The shear modulus across crystals of space group Cmmm that contain oxygen and the search for a target value

We ask which of 11 crystals of space group Cmmm that contain oxygen has a shear modulus of 65.6 GPa, within 2.0 GPa, and calculate the shear modulus one candidate at a time with SevenNet-0 in SevenNet 0.13.0.

Earlier calculations give the formation energy of each candidate, as the table lists.

| candidate | formation energy (eV/atom) |
|---|---|
| GeTeO4 | -1.1645 |
| NbSeO | -1.5347 |
| Hf3NbO8 | -3.1860 |
| TaRuO4 | -1.9683 |
| LuTaO4 | -3.2571 |
| NbTeO | -1.2616 |
| Y3NbO7 | -3.2729 |
| BaSrHf2O6 | -3.4107 |
| NbSO | -1.6830 |
| MgTa2O6 | -2.8597 |
| Ru3PbO8 | -0.9762 |

Earlier results for crystals of space group Cmmm that contain oxygen show that those with a higher formation energy mostly have a lower shear modulus. This guides the choice of candidates.

1. We begin with Hf3NbO8, which gives 97.5 GPa.
2. Since the value lies above the target, we choose a higher formation energy and calculate TaRuO4 (-1.9683 eV/atom), which gives 65.6 GPa.

With this result the search finds its crystal and stops after two runs.